Which of the 9 crystals of two elements has a longitudinal speed of sound of 6.082 km/s? A result within 0.090 km/s is accepted, and the longitudinal speed of sound is obtained for each candidate separately from PET-OMat-S calculations in UPET 0.3.1. The following table gives the known mean atomic mass of every candidate.

| candidate | mean atomic mass (u) |
|---|---|
| MnZn6 (Cmmm) | 64 |
| Ge7Sn5 (R3) | 92 |
| Y2O3 (P-3m1) | 45 |
| PbTe (rock salt) | 167 |
| VMo3 (Fm-3m) | 85 |
| Ge3C (R3m) | 57 |
| NiF2 (rutile) | 32 |
| HfCo3 (R-3m) | 89 |
| MnSi2 (P4/mmm) | 37 |

Earlier results for crystals of two elements show that those with a higher mean atomic mass mostly have a lower longitudinal speed of sound. This is used to guide the choice of the next candidate.

1. The search is begun with Ge3C, for which 5.144 km/s is obtained.
2. The value lies below the target. A candidate with a lower mean atomic mass is therefore needed, and NiF2, with 32 u, is calculated, giving 6.046 km/s.

This result is within the tolerance of the target, so the search among the crystals is complete.